Calculations with PBE in Quantum ESPRESSO were used to find the biaxial strain in the (0001) plane at which Si3GeO8 (P321) has a band gap of 4.50 eV, within 0.01 eV. All structures used here had first been relaxed with PBEsol. Calculations are restricted to the settings -2, -1, 0, +1 and +2 %, and no others can be run.

A first run was made at 0 % and gave 4.53 eV. Too high a value was obtained, and one run does not show which way to go. A second run at +1 % gave 4.50 eV. The tolerance is met by this value, so the search was concluded.